This record follows a search through 12 sulfur-doped crystals for a maximum gap near the Fermi level of 0.468 eV, within 0.040 eV. Each candidate is calculated in turn with rev-vdW-DF2, using VASP 6.6.1. The distance to the site's neighbours of each candidate is known from earlier calculations and is listed below.

```
candidate   crystal structure                     defect  mean distance to neighbours (Å)
Mo4Te5Se3                  Pm  S-doped, cell of 24 atoms                            2.441
Ga2TeSe                P6_3mc  S-doped, cell of 32 atoms                            2.434
MoSe2                     R3m  S-doped, cell of 36 atoms                            2.413
BiI                      C2/m  S-doped, cell of 24 atoms                            2.628
AlBN2                      Cm  S-doped, cell of 32 atoms                            1.872
Mo2Te3Se                 P3m1  S-doped, cell of 24 atoms                            2.443
W3MoSe8                 P-6m2  S-doped, cell of 36 atoms                            2.419
BiSbTeSe2                  Cm  S-doped, cell of 30 atoms                            2.750
MoTe2                P6_3/mmc  S-doped, cell of 24 atoms                            2.428
ReNCl4                     I4  S-doped, cell of 24 atoms                            2.090
SiSe2                    Ibam  S-doped, cell of 36 atoms                            2.161
Ge2SnTe2Se               P3m1  S-doped, cell of 24 atoms                            2.849
```

Among sulfur-doped crystals, a larger distance to the site's neighbours has mostly gone with a smaller maximum gap near the Fermi level in earlier results. We use this to pick the next candidate. First we calculate S-doped Ge2SnTe2Se, which gives 0.325 eV. The value lies below the target. The next candidate, S-doped BiSbTeSe2, has a smaller distance to the site's neighbours of 2.750 Å and yields 0.347 eV. A linear estimate from the last two results points to a distance to the site's neighbours of about 2.205 Å. The closest candidate left is S-doped SiSe2, at 2.161 Å. It gives 1.452 eV. Drawing a straight line through the last two results, we expect the target near a distance to the site's neighbours of 2.686 Å. S-doped BiI, with 2.628 Å, is the nearest remaining candidate and gives 0.412 eV. Too low. Moving to a smaller distance to the site's neighbours, the search takes S-doped Mo2Te3Se, at 2.443 Å, which returns 0.496 eV. This crystal is the one the search was for. It took five runs to find it.